### Search among crystals that contain iron for a given density of states near the Fermi level

Task: among 10 crystals that contain iron, find one with a density of states near the Fermi level of 0.23 states/eV per atom ± 0.03 states/eV per atom. Candidates are calculated one by one with TPSS in VASP 6.6.1. Relaxation of the structures had been done with LDA in advance.

The mean atomic mass, already known, is listed for each candidate:

\begin{tabular}{lrr}
\hline
candidate & structure & mean atomic mass (u) \\
\hline
SrFe2PbO6 & P4/mmm & 50.3 \\
TiFeIrRe & P4mm & 120.5 \\
SrZrFe2O6 & P4/mmm & 38.7 \\
FeHS2 & Pnnm & 30.2 \\
Fe3Co & Cmmm & 56.6 \\
FeHO2 & Pmn2\_1 & 22.2 \\
FeHSe2 & Pnnm & 53.7 \\
MnFe3 & C2/m & 55.6 \\
TiFeNiRe & P4mm & 87.2 \\
SrHfFe2O6 & P4/mmm & 47.4 \\
\hline
\end{tabular}

For crystals that contain iron, a higher mean atomic mass has mostly been found together with a higher density of states near the Fermi level in earlier results. The next candidate was selected on this basis.

The first candidate is MnFe3. Its density of states near the Fermi level comes out as 1.63 states/eV per atom. Too high. Next is FeHO2, whose mean atomic mass is lower (22.2 u). Result: 0.26 states/eV per atom. The crystal sought is therefore this one. No further candidates were examined.